Our goal is a crystal with an effective hole mass of 1.369 mₑ, within 0.050 mₑ, chosen from 9 crystals of three elements. The calculations use PBEsol+D3 in SIESTA, and we run them for one candidate at a time.

Before we begin, it helps to look at the band gap of each candidate. The values come from earlier calculations and are shown below.

| candidate | structure | band gap (eV) |
|---|---|---|
| ZnCd2Te3 | Pm | 0.93 |
| NaClO3 | P2_1/m | 4.68 |
| In8SeS7 | Cm | 0.43 |
| Ga5Sb4P | I-4 | 0.33 |
| SiGe3O8 | Immm | 1.91 |
| In2HgSe4 | I-4 | 0.49 |
| Cd6SeS5 | P31m | 1.24 |
| MgPb3I8 | P2/m | 2.45 |
| SrMgO4 | I422 | 2.39 |

When we choose among the candidates, a pattern from earlier results helps. In crystals of three elements, those with a larger band gap mostly also have a larger effective hole mass.

First we take In8SeS7, for which the effective hole mass is 0.264 mₑ. Too low, so next comes SrMgO4 with a larger band gap of 2.39 eV, giving 1.380 mₑ. This time the result is 1.380 mₑ for SrMgO4, and that meets the target. In total we needed two runs.